Search among 10 crystals of space group P4/mmm for a maximum zone-centre phonon frequency without LO shift of 894 cm⁻¹, tolerance 20 cm⁻¹. Each candidate run separately with MACE-MPA-0+D3(BJ) in MACE. Mean nearest-neighbour distance of the candidates, from earlier calculations:

```
candidate,mean nearest-neighbour distance (Å)
Ba2YBiO6,2.309
KLaHf2O6,2.208
HfAl2SnO6,1.984
Ba2ZrTiO6,2.194
ZrTiPb2O6,2.156
ZrHfPb2O6,2.244
LiAgCl2,2.684
Yb2SO,2.572
Ba2TiSnO6,2.174
Ta2AgBiO7,2.113
```

Among crystals of space group P4/mmm, earlier results link a larger mean nearest-neighbour distance to a lower maximum zone-centre phonon frequency without LO shift in most cases. The choice follows this. First candidate: Ba2TiSnO6. Maximum zone-centre phonon frequency without LO shift: 668 cm⁻¹. Under target, so smaller mean nearest-neighbour distance next. Candidate HfAl2SnO6, mean nearest-neighbour distance 1.984 Å. Result: 875 cm⁻¹. This is the one. We stop here.